This study identifies, by calculation, the biaxial strain in its plane required for the mean nearest-neighbour distance of GaSe (single layer) to equal 2.462 Å within 0.001 Å. All runs use AM05 as implemented in SIESTA. The settings considered here are limited to -1.2, 0, +1.2 and +2.4 %.

A first run is performed at 0 % and gives 2.469 Å.

The result to date is too high. It is established that stretching a crystal usually moves its atoms apart, so the search continues with -1.2 %, for which a value of 2.462 Å is obtained. This value meets the target within the tolerance, and no further calculations are required.